The question is which of 15 crystals that contain nitrogen has a band gap of 2.12 eV, within 0.20 eV. The band gap is calculated with rSCAN in VASP, one candidate at a time. The crystal structures had been relaxed beforehand with PBEsol. Already known for each candidate is the mean atomic mass, listed as follows.

```
candidate       structure  mean atomic mass (u)
Al3Ga3InN7             Cm                  35.9
HfNbN2              P-6m2                  74.9
LaSc4InN6            C2/m                  43.1
BN            zinc blende                  12.4
ScIn3N4              P3m1                  55.7
ScAlInN3             I4mm                  38.1
AlN              wurtzite                  20.5
VW2N3                Immm                  76.8
YSc3InN5               Cm                  40.9
TiNb2N3             P-3m1                  45.9
ZrHfN2             P4/mmm                  74.4
B2PN                   Cm                  16.7
Hf3W2N5              R-3m                  97.3
Rb2Ti2Au2PN3         Fmm2                  73.4
TaNbN2               Pmm2                  75.5
```

Since earlier results for crystals that contain nitrogen mostly pair a higher mean atomic mass with a smaller band gap, the search is steered accordingly.

The search starts with YSc3InN5, which gives 1.11 eV. Since the result is too low, AlN is taken next, with its lower mean atomic mass of 20.5 u. It gives 4.79 eV. A straight line through the last two results puts the target at a mean atomic mass of about 35.3 u. Of the crystals left, Al3Ga3InN7 comes nearest, at 35.9 u, and gives 2.25 eV. This crystal matches the target, and the search ends here.